## Search over shear strain between [001] and [110] for the target mean nearest-neighbour distance of GaSb (zinc blende)

Runs with N12 in VASP determine at which shear strain between [001] and [110] the mean nearest-neighbour distance of GaSb (zinc blende) equals 2.643 Å, within 0.001 Å. We can run calculations only at 0, +1.2, +2.4 and +3.6 %.

The search begins at 0 %, with a result of 2.649 Å.

The first run uses a setting at the end of the available range and gives a value that is too high. Only settings on one side remain, so the next run uses +2.4 %, which gives 2.637 Å.

A linear estimate from the last two runs puts the target near +1.2 %. We run at +1.2 %, the closest available setting, and obtain 2.643 Å.

With the result inside the tolerance around the target of 2.643 Å, the search finishes after three runs.